The aim is to find, among 11 crystals that contain gallium, a crystal with a minimum direct gap of 2.81 eV, accepted within 0.09 eV. Each candidate is calculated separately with PBE, using Quantum ESPRESSO 7.5.

Previous calculations have determined the volume per atom of each candidate. These values are collected in the table below.

```
candidate    structure  volume per atom (Å³)
Al4Ga2As4PN       C222                 20.32
GaAlN2          Pmc2_1                 11.21
Sc3Zn2GaO8          Cm                 12.07
Sc6GaN7           R-3m                 11.23
GaBiO3            R-3c                 12.04
Ga3InAs3P         Pmm2                 24.37
NbGaSn2O6       P4/mmm                 12.78
YScGaN3           I4mm                 12.44
Ga2InAsP2         Imm2                 23.50
Y3GaN4           P-43m                 16.62
Al3GaAs2P2        Fmm2                 22.19
```

Among crystals that contain gallium, a larger volume per atom has mostly gone with a smaller minimum direct gap in earlier results. This trend guides the choice of candidates.

1. The first calculation is for Al3GaAs2P2. Its minimum direct gap comes out as 1.50 eV.
2. The result is below the target. The search therefore moves to a crystal with a smaller volume per atom, NbGaSn2O6 (12.78 Å³), which gives 0.95 eV.
3. The value for NbGaSn2O6 went in the wrong direction, despite what the volume per atom suggested. The volume per atom alone does not fix the result, so the search carries on. Since the value is too low, a candidate with a smaller volume per atom is chosen next. This is GaAlN2, whose volume per atom is 11.21 Å³, and its result is 2.86 eV.

With this result inside the tolerance, the crystal is identified, and the workflow stops after three runs.